A prescribed strain normal to the plane for GeO2 (rutile) and the biaxial strain in the (001) plane required to reach it

The following question is considered: at which biaxial strain in the (001) plane is a strain normal to the plane of -1.2 % obtained for GeO2 (rutile), within 0.1 %? It is answered by calculations with PBEsol in VASP 6.6.1. The settings open to calculation are restricted to -2, -1, +1 and +2 %.

The search is begun at +1 %, where -0.6 % is obtained. Because the current result is too high and a crystal that is stretched in a plane usually gets thinner across it, the search proceeds to +2 %. The value found there is -1.1 %. The tolerance is thereby met, and no further runs are needed.